Among crystals of space group Pm, a crystal with the wanted formation energy

Among 10 crystals of space group Pm, the aim is to find a crystal with a formation energy of −0.2514 eV/atom, within 0.0200 eV/atom. The calculations use PBE+D3(BJ) in VASP and treat one candidate at a time. The table below gives the known mean atomic mass of each candidate.

```json
[
  {"candidate": "WMo3Te5Se3", "mean atomic mass (u)": 112.22},
  {"candidate": "Sb4S4I3Br", "mean atomic mass (u)": 89.66},
  {"candidate": "Mo2Sn2Se7S", "mean atomic mass (u)": 84.51},
  {"candidate": "W3MoS8", "mean atomic mass (u)": 75.33},
  {"candidate": "BiSb3Te3Se3", "mean atomic mass (u)": 119.40},
  {"candidate": "Ga4Te2SeS", "mean atomic mass (u)": 80.64},
  {"candidate": "Sn4Te5SeS2", "mean atomic mass (u)": 104.66},
  {"candidate": "ZrTi2SnS8", "mean atomic mass (u)": 46.85},
  {"candidate": "Hf2Sn2Te3Se2S3", "mean atomic mass (u)": 102.61},
  {"candidate": "ReW2MoSe8", "mean atomic mass (u)": 106.80}
]
```

Earlier results for crystals of space group Pm show that those with a higher mean atomic mass mostly have a higher formation energy. This guides the choice of the next candidate.

For the first candidate, W3MoS8, the calculated formation energy is −0.7776 eV/atom. This is too low, so a crystal with a higher mean atomic mass is next: WMo3Te5Se3, whose mean atomic mass is 112.22 u. It gives −0.2997 eV/atom. According to a straight line through the last two results, a mean atomic mass of about 115.95 u should meet the target. The closest of the remaining crystals is BiSb3Te3Se3, with 119.40 u, which gives −0.2427 eV/atom. This crystal is the one that was looked for, and the search ends after three runs.